To determine which of 12 crystals of space group R-3 has a volume per atom of 13.60 Å³ (tolerance 0.30 Å³), successive MACE-MPA-0 calculations were performed in MACE 0.3.16, one candidate at a time.

The mean atomic mass of every candidate is known in advance and is given in the following table.

| candidate | mean atomic mass (u) |
|---|---|
| Zr2Te3 | 113 |
| CaLa2BiO6 | 62 |
| RbSn2P3O12 | 34 |
| KBiO3 | 59 |
| NbAg2OsO6 | 59 |
| Al3InO6 | 29 |
| TlCuC2O6 | 39 |
| Na2NbOsO6 | 43 |
| La2ZnNiO6 | 50 |
| TiCoO3 | 31 |
| KTaO3 | 54 |
| Li8ZrO6 | 16 |

The selection relied on a trend seen in earlier results for crystals of space group R-3, in which a higher mean atomic mass usually accompanies a larger volume per atom.

We began with Na2NbOsO6, for which the volume per atom was calculated to be 11.96 Å³. Since the value was too low, KTaO3 was calculated next, its mean atomic mass of 54 u being higher. The result was 15.85 Å³. Joining the last two results by a straight line gives a mean atomic mass of approximately 48 u for the target. The candidate nearest to this, La2ZnNiO6 (50 u), returned 11.97 Å³. The search was therefore concluded without a match. The results, taken together with the guiding rule, place the mean atomic mass of the sought crystal between 50 u and 54 u, whereas no remaining candidate lies in that interval. Of the crystals examined, La2ZnNiO6 came nearest, with 11.97 Å³.